Finding the strain along [111] under uniaxial stress that gives Al2Ir (antifluorite) the wanted density

The question here is at which strain along [111] under uniaxial stress the density of Al2Ir (antifluorite) reaches 8.162 g/cm³, within 0.005 g/cm³. I answer it with calculations using r2SCAN in GPAW. The setup allows runs at -2, -1, 0, +1 and +2 %, with no settings in between or beyond these.

First run: at +2 %, the value is 8.079 g/cm³. So far the result is too low. It is known that stretching a crystal usually lowers its density. That points to 0 % as the next setting, and it gives 8.126 g/cm³. From the last two runs, a linear estimate gives -1.5 %. The closest setting available is -2 %, and it gives 8.178 g/cm³. The straight line through the two latest points crosses the target at roughly -1.4 %. At -1 %, the nearest setting, the value is 8.151 g/cm³. Between -2 % and -1 % the result passes the target of 8.162 g/cm³, but neither of these two neighbouring settings lands within the tolerance. The nearest result is 8.151 g/cm³, from -1 %. A straight-line estimate puts the target at about -1.4 %.